# Finding the biaxial strain in the (110) plane that gives WMoO6 (P4cc) its wanted minimum direct gap

For WMoO6 (P4cc), we search for the biaxial strain in the (110) plane that brings the minimum direct gap to 0.89 eV, within 0.01 eV. Each run uses PBEsol in the unnamed plane-wave code. Only the settings -2, -1, 0, +1 and +2 % are available for a run, and the search stays within them.

At +1 %, the first calculation yields 0.56 eV. The result lies below the target, and one run leaves the direction open. We therefore calculate at −1 % and find 0.86 eV. The value moves toward the target without reaching it. A run further on, at −2 %, returns 0.89 eV. The search ends here, since the result matches 0.89 eV within the tolerance.